Matching a target band gap within crystals that contain oxygen

To find a band gap of 5.2 eV within 0.2 eV among 14 crystals that contain oxygen, candidates are calculated one at a time with HSE06 in VASP. All crystal structures were relaxed beforehand with r2SCAN. Each candidate's mean atomic mass, already known, is listed in the table.

| candidate | structure | mean atomic mass (u) |
|---|---|---|
| Li2ZrTeO6 | R3 | 32.87 |
| Ba2Bi2O5 | P2_1/c | 85.85 |
| MgZn2O3 | Cmc2_1 | 33.84 |
| ZrTiSn2O6 | P4/mmm | 47.25 |
| MgAlInO4 | R3m | 32.87 |
| ZrSi3O8 | Immm | 25.29 |
| Sc2O3 | C2/m | 27.58 |
| TaVO5 | P-1 | 44.56 |
| RbV2O5 | Pmmn | 33.42 |
| Ti3Cd2O8 | R-3m | 38.19 |
| TiO2 | P3_121 | 26.62 |
| Ba2SnPbO6 | Fm-3m | 69.66 |
| YAgO2 | P6_3/mmc | 57.19 |
| La2YTaO7 | Cmmm | 59.97 |

Since earlier results for crystals that contain oxygen show that a higher mean atomic mass mostly goes with a smaller band gap, the choice follows this trend.

First, RbV2O5 is calculated, giving 1.2 eV. The value falls short of the target, so ZrSi3O8, with a lower mean atomic mass of 25.29 u, comes next and gives 5.0 eV. This result is within tolerance of the target, so this is the crystal sought.